The question addressed here is which of 13 films with (100) faces has an ionisation energy of 7.69 eV, within 0.10 eV. The ionisation energy is calculated with PBE in the unnamed plane-wave code for one candidate at a time.

The table below gives the mean nearest-neighbour distance of the candidates, taken from earlier calculations.

```
candidate         crystal structure                     film  mean nearest-neighbour distance (Å)
Si2GeC(100)                  Pmn2_1                    6.7 Å                               1.9855
AlGaO3(100)                    C2/m                   11.9 Å                               1.8216
Sn4PbTe4Se(100)                I4mm                    6.8 Å                               2.8719
Na4MgTe2Cl2(100)             I4/mmm                    5.9 Å                               2.7705
La4S3N2(100)                   Pnnm                   10.2 Å                               2.5261
Sr2ZrTiO6(100)                 I4/m                    8.5 Å                               2.0591
HfWO4(100)                   Pmn2_1                    4.5 Å                               1.9618
SiO2(100)                    rutile                    8.5 Å                               1.7429
Al3AsN2(100)                      –  10 Å, As at the surface                               1.9706
CdSO4(100)                   Pmn2_1                    6.6 Å                               1.6172
GaIn4Bi5(100)                 I-4m2                    9.6 Å                               2.9046
Mg4Zn3O7(100)                  C2/m                    9.5 Å                               2.0437
MgCd3HgTe5(100)                Imm2                    4.7 Å                               2.7763
```

For films with (100) faces, earlier results indicate that a larger mean nearest-neighbour distance mostly comes with a lower ionisation energy. This relation is used to direct the search. The search opens with Mg4Zn3O7(100), for which the ionisation energy comes to 4.40 eV. Since this is too low, a crystal with a smaller mean nearest-neighbour distance is taken next: CdSO4(100), with a mean nearest-neighbour distance of 1.6172 Å, which gives 7.62 eV. With this result, the crystal in question is identified as the one that was sought, after two runs in total.